Target: a band gap of 0.433 eV for Mg3AsP (Cmme), within 0.008 eV, reached by adjusting the strain along [001] under uniaxial stress. Method: PBEsol, in VASP. We can perform runs at -2.4, -1.2, 0, +1.2 and +2.4 %, but at no other settings.

We begin at +2.4 %, which yields 0.347 eV.

At the outer end of the range, the first run fell short of the target. This leaves one direction open, and the protocol continues with +1.2 %. The value obtained there is 0.388 eV.

The last two runs, joined by a straight line, point to roughly −0.1 %. The closest setting that can be used is 0 %, and it yields 0.430 eV.

This value satisfies the tolerance, so the protocol stops at this point.